Which of 9 crystals of space group R3m has a bulk modulus of 67.2 GPa, within 1.0 GPa? We calculate the bulk modulus with optB88-vdW in SIESTA, one candidate after another. The following table shows the mean nearest-neighbour distance of each candidate, taken from earlier calculations.

| candidate | mean nearest-neighbour distance (Å) |
|---|---|
| In2SeS | 2.65 |
| GaInS2 | 2.49 |
| VCu3SeS3 | 2.28 |
| Al2SeS | 2.42 |
| ZnTe | 2.66 |
| InBSbP | 2.23 |
| ZnSe | 2.47 |
| AlBP2 | 2.11 |
| Zn4TeSe3 | 2.49 |

Earlier results establish a rule that holds for crystals of space group R3m: as the mean nearest-neighbour distance rises, the bulk modulus mostly falls. This rule steers the search. We begin with ZnTe, which gives 53.2 GPa. Since the result is too low, the next candidate has a smaller mean nearest-neighbour distance. We choose GaInS2 (2.49 Å) and obtain 30.4 GPa. The rule of thumb fails for GaInS2, whose result moves away from the target. Other factors besides the mean nearest-neighbour distance play a part. To bring the result up, we take a crystal with a smaller mean nearest-neighbour distance, namely InBSbP at 2.23 Å. Its result is 67.7 GPa. With this value within the tolerance, the search has found its crystal after three runs.